This page records a search among 10 crystals of three elements for an effective hole mass of 0.94 mₑ, with a tolerance of 0.03 mₑ. Each candidate is calculated in turn with r2SCAN+D4 in VASP 6.6.1. Structures were not relaxed in these runs but taken from a prior relaxation with PBE.

Earlier calculations provide the band gap for every candidate, shown here.

| candidate | structure | band gap (eV) |
|---|---|---|
| MgZn6O7 | Imm2 | 1.3 |
| Cd2SeS | R3m | 1.1 |
| Ba3Se2S | P-6m2 | 2.4 |
| Li3AsO4 | Pmn2_1 | 4.8 |
| Sr3Se2S | P-6m2 | 2.6 |
| Al3GaP4 | P-43m | 2.0 |
| GaInP2 | Cm | 1.2 |
| Mg3Se2S | P-6m2 | 2.4 |
| GaInP2 | R3m | 1.0 |
| AlB3N4 | P3m1 | 4.1 |

For crystals of three elements, previous results suggest that the effective hole mass is usually larger when the band gap is larger. This steers the search. Starting with MgZn6O7, the result is 0.64 mₑ. Too low, then, so we look for a larger band gap and pick Al3GaP4 (2.0 eV). The result is 0.33 mₑ. Against the rule of thumb, Al3GaP4 ends up further from the target. The band gap is therefore only part of the picture, and the search continues. Since the value is too low, a crystal with a larger band gap comes next. That is Sr3Se2S, at 2.6 eV, and it yields 0.93 mₑ. This is the crystal we were looking for, so the search ends here.